We wish to identify which of 10 crystals that contain lead comes within 0.1 eV of a minimum direct gap of 3.2 eV. Each candidate is calculated separately in GPAW with SCAN. The geometry of each crystal was fixed in advance by a relaxation with PBE. The following table lists the known mean atomic mass of each crystal.

\begin{tabular}{lrr}
\hline
candidate & structure & mean atomic mass (u) \\
\hline
CdPbTe2 & P3m1 & 144 \\
Cs2SnPbI6 & P4/mmm & 135 \\
Cs2SnPbCl6 & P4/mmm & 80 \\
PbZrO3 & Amm2 & 69 \\
CsPbBr3 & cubic perovskite & 116 \\
Pb2SeS & P4/mmm & 131 \\
HgPbTe2 & P3m1 & 166 \\
Cs2TlPb3I9 & P-3m1 & 149 \\
Cs2RbPb3I9 & P-3m1 & 141 \\
CdPbTeSe & P3m1 & 132 \\
\hline
\end{tabular}

It helps to know a trend seen in earlier results for crystals that contain lead: a higher mean atomic mass usually comes with a smaller minimum direct gap. We rely on this trend when picking candidates.

We begin with Pb2SeS. Its minimum direct gap comes out as 0.6 eV. This is too low, so we next choose a crystal with a lower mean atomic mass: PbZrO3, whose mean atomic mass is 69 u. It gives 3.2 eV. Its value matches the target of 3.2 eV within the tolerance, so this crystal is the one we sought.